Dependence of the density of Ga3AlAs4 (P3m1) on strain along [0001] under uniaxial stress

For Ga3AlAs4 (P3m1), the aim is a density of 4.727 g/cm³ within 0.006 g/cm³, reached by varying the strain along [0001] under uniaxial stress. The runs use PBEsol in GPAW. Runs can be carried out at 0, +1.2, +2.4 and +3.6 %, and at no other setting.

The first run, at 0 %, gives 4.836 g/cm³.

It is known that stretching a crystal usually lowers its density. As the result so far is too high, the search moves to +1.2 %, where the value is 4.799 g/cm³.

Following a straight line through the two latest results leads to about +3.5 %. The nearest setting, +3.6 %, produces 4.724 g/cm³.

This value lies within the tolerance of the target, so the search stops here.